# The maximum zone-centre phonon frequency without LO shift of crystals of space group R-3m: looking for a match

The task is to find, among 10 crystals of space group R-3m, one whose maximum zone-centre phonon frequency without LO shift equals 143.5 cm⁻¹ to within 20.0 cm⁻¹. Candidates are calculated one after another with MACE-MPA-0, using MACE. For each candidate, the mean nearest-neighbour distance is already known from previous calculations:

| candidate | mean nearest-neighbour distance (Å) |
|---|---|
| NaAu4Bi2 | 2.954 |
| HfTiCN | 2.214 |
| Ni3PtSi8 | 2.357 |
| Li4HgP2 | 2.512 |
| SnPbSe2 | 3.055 |
| NbMo | 2.738 |
| Li4GaIn2Sb | 2.862 |
| Mg4MnO5 | 2.152 |
| Ti2CO | 2.133 |
| Sc5Al2N7 | 2.185 |

In crystals of space group R-3m, as earlier calculations show, a larger mean nearest-neighbour distance mostly coincides with a lower maximum zone-centre phonon frequency without LO shift. The search takes this tendency as its guide.

1. Beginning with HfTiCN, the maximum zone-centre phonon frequency without LO shift is found to be 633.7 cm⁻¹.
2. With the value above the target, SnPbSe2 is chosen for its larger mean nearest-neighbour distance of 3.055 Å. Its result is 135.5 cm⁻¹.

That matches the target of 143.5 cm⁻¹, so this crystal is the one being looked for.